Looking for the biaxial strain in the (0001) plane that gives Si5Ge5Pb2 (P3m1) a strain normal to the plane of 0.46 % (within 0.10 %). Using PBEsol in the unnamed code. We can compute at -1.6, -0.8, +0.8 and +1.6 % and at no other settings.

At −1.6 % the value is 1.10 %. +0.8 % is next, because a crystal that is stretched in a plane usually gets thinner across it and the value so far is too high. It gives −0.43 %.

A line through the last two points hits the target near −0.60 %. Closest option is −0.8 %. Got 0.51 %. That is within the tolerance. We stop here.